To identify which of 10 crystals of three elements has a minimum direct gap of 2.0 eV within 0.2 eV, we compute the minimum direct gap of individual candidates sequentially with PBEsol in SIESTA.

For each candidate, the formation energy has been determined in earlier calculations. These values are collected below.

| candidate | structure | formation energy (eV/atom) |
|---|---|---|
| Zr3HfS8 | P-43m | -1.4963 |
| MgHfO3 | Pnma | -3.2790 |
| Mg4ZnS5 | C2/m | -1.3423 |
| HfSiC2 | R3m | -0.0428 |
| CaMoO4 | I4_1/a | -2.6802 |
| TiSi5N8 | F-43m | -1.3266 |
| HgZnTe2 | P3m1 | -0.1953 |
| LiHF2 | R-3m | -2.4447 |
| NaNbSe3 | R3c | -0.7605 |
| TiZnBr6 | R-3 | -1.2429 |

As earlier results for crystals of three elements show, candidates whose formation energy is higher usually have a minimum direct gap that is smaller. The search is steered by this trend.

The first candidate is HgZnTe2, with a calculated minimum direct gap of 0.2 eV.

The value lies below the target. The next candidate, NaNbSe3, has a lower formation energy of -0.7605 eV/atom and gives 0.7 eV.

A straight line through the last two results places the target at a formation energy of about -2.2300 eV/atom. Among the remaining candidates, LiHF2 (-2.4447 eV/atom) comes closest and gives 8.2 eV.

A linear estimate from the two most recent results suggests a formation energy of approximately -1.0524 eV/atom. The nearest remaining candidate is TiZnBr6, with -1.2429 eV/atom, which yields 1.2 eV.

A linear estimate places the target at a formation energy of about -1.3802 eV/atom. Among the candidates still available, Mg4ZnS5 (-1.3423 eV/atom) lies nearest and returns 2.1 eV.

This crystal is therefore the one sought, and the search ends after five runs.